## Finding the share of Ga replaced by Mg that gives AlGa2Sb3 (C222_1) the wanted maximum gap near the Fermi level

So here's the problem: for AlGa2Sb3 (C222_1), what share of Ga replaced by Mg gives a maximum gap near the Fermi level of 0.86 eV, to within 0.01 eV? We'll work it out with r2SCAN calculations in VASP. Runs exist for 0, 6.25, 12.5 and 25 %. Those are the only settings we can pick from.

So first we try 25 %. That gives 0.69 eV. So the opening run was at the edge of the range, and it gave too low a value. There is no room to go further out, which means every remaining candidate is on one side. We take 6.25 % next and get 0.84 eV. The last step helped but didn't get us there, so we push on to 0 %, which gives 0.86 eV. That's close enough to 0.86 eV: 0 % gives 0.86 eV, and we needed three runs.